Biaxial strain in the (010) plane needed for a given mean nearest-neighbour distance in Cd4TeSe2S (Pm)

This search looks for the biaxial strain in the (010) plane at which the mean nearest-neighbour distance of Cd4TeSe2S (Pm) comes to 2.634 Å, to within 0.001 Å. PET-MAD-S 1.6 calculations, run in UPET 0.3.1. The available settings are 0, +0.75, +1.5 and +2.25 %, and no others can be run.

The first calculation, at 0 %, returns 2.628 Å.

Current result: too low. Because stretching a crystal usually moves its atoms apart, +0.75 % is the setting to try next. The run gives 2.634 Å.

This is within tolerance of the target, so the search ends.